The aim is to find which of 10 crystals of space group R3m has an electronic permittivity of 3.22, within 0.20. The electronic permittivity is calculated with LDA in Quantum ESPRESSO 7.5, one candidate at a time. All structures had been relaxed with PBEsol before these calculations.

The table lists the minimum direct gap of the candidates, taken from earlier calculations.

| candidate | minimum direct gap (eV) |
|---|---|
| MgZnO2 | 1.65 |
| SrHfO3 | 4.06 |
| GaBN2 | 3.44 |
| AlBN2 | 3.87 |
| NaCNO | 4.36 |
| Al2O3 | 4.11 |
| SrTiO3 | 2.28 |
| AlBPN | 1.60 |
| Al2AsP | 2.06 |
| KNbO3 | 2.99 |

The choice is guided by earlier results for crystals of space group R3m: where the minimum direct gap is larger, the electronic permittivity is mostly lower.

1. The search begins with KNbO3, at 5.54.
2. Since the value exceeds the target, NaCNO follows, with a larger minimum direct gap (4.36 eV) and a result of 2.23.
3. By a straight line through the two latest results, the target lies near a minimum direct gap of 3.95 eV. AlBN2, at 3.87 eV, is nearest and gives 4.82.
4. The last two results, joined by a straight line, point to a minimum direct gap of about 4.17 eV. The nearest candidate left is Al2O3 (4.11 eV), which gives 3.30.

The result is within tolerance, and the search ends with this crystal after four runs.